### Biaxial strain in the (001) plane as a control parameter for the maximum zone-centre phonon frequency without LO shift of SiGe (Pmna)

It is to be determined at which biaxial strain in the (001) plane the maximum zone-centre phonon frequency without LO shift of SiGe (Pmna) reaches 504.18 cm⁻¹, within 1.00 cm⁻¹. This is answered by calculations with PBEsol in GPAW. Runs are restricted to the settings -3, -2, -1 and 0 %.

The search is started at -1 %, where 495.84 cm⁻¹ is found. As the value falls short of the target and the direction of change is not yet known, a further run at -2 % is carried out. It yields 503.78 cm⁻¹. The target is thereby met within the tolerance, so no further runs are made.